**Finding the pressure that gives SiPb4C3 (P3m1) a target volume per atom**

For SiPb4C3 (P3m1), I need the pressure that brings the volume per atom to 20.34 Å³, within 0.10 Å³. The runs use rev-vdW-DF2 in Quantum ESPRESSO 7.5. Only 0, 2, 4 and 6 GPa can be computed, so I stay with those.

I start at 0 GPa. It gives 21.15 Å³. Current result: too high. Because pressure lowers the volume per atom, the next setting is 4 GPa. It gives 19.66 Å³. A straight line through the last two runs reaches the target at about 2.2 GPa. The nearest setting available is 2 GPa, which gives 20.29 Å³. That is within the tolerance, so I stop here.